## The biaxial strain in the (001) plane required for a chosen mean nearest-neighbour distance in Mg4CoNiIr10B4 (P4/m)

We wish to determine the biaxial strain in the (001) plane for which Mg4CoNiIr10B4 (P4/m) has a mean nearest-neighbour distance of 2.2793 Å, allowing a tolerance of 0.0009 Å. Each trial is a calculation with MACE-MPA-0, carried out in MACE 0.3.16. The admissible settings for a run are -3.6, -2.4, -1.2 and 0 %. No other values can be treated.

A first calculation at 0 % gives a value of 2.2944 Å. Because stretching a crystal usually moves its atoms apart, a result that is too high tells us on which side of the current setting to look. The next run uses -2.4 % and yields 2.2794 Å. The result therefore meets the target within the tolerance. In total, two runs were needed.